Searching crystals of four elements for a chosen maximum zone-centre phonon frequency without LO shift

The question was which of 17 crystals of four elements reaches a maximum zone-centre phonon frequency without LO shift of 698.98 cm⁻¹ within 20.00 cm⁻¹, and we answered it by calculating one candidate at a time with PET-OMAD-S in UPET. The table below lists the bulk modulus of each candidate, as known from earlier calculations.

| candidate | structure | bulk modulus (GPa) |
|---|---|---|
| Zn2HgSe2S | I-4m2 | 62.31 |
| Cd3Hg3SeS5 | P3m1 | 57.33 |
| HfTaWC3 | I4mm | 295.32 |
| TaReMoP3 | P-6 | 222.59 |
| Al7SbAs5P | R3m | 66.09 |
| Y4Sb2AsP | P2/m | 73.11 |
| K5PS4Cl2 | Amm2 | 14.51 |
| ZrNbSiGe | Pmm2 | 130.77 |
| MgCdW2O6 | Pmn2_1 | 205.09 |
| In2CuAsS2 | I-4m2 | 64.37 |
| Ti2AlPt2As | Pmn2_1 | 166.38 |
| ZrHf2TiN4 | Cmmm | 246.06 |
| ZrHf3TiN5 | Imm2 | 245.62 |
| YSc2GaN4 | I4/mmm | 186.91 |
| ZrTa2MoSi8 | C222 | 165.76 |
| Cd2Pb6Se5S3 | Pm | 54.85 |
| Ca4Ag2PbBi | R-3m | 40.01 |

In earlier results for crystals of four elements, the maximum zone-centre phonon frequency without LO shift was mostly higher where the bulk modulus was higher. The search uses this as a guide.

We started with Al7SbAs5P, which gives 432.07 cm⁻¹.

Too low, so a higher bulk modulus was needed next. MgCdW2O6, with a bulk modulus of 205.09 GPa, yields 718.78 cm⁻¹.

The target, 698.98 cm⁻¹, is thus matched within the tolerance, and the search ends with this crystal after two runs.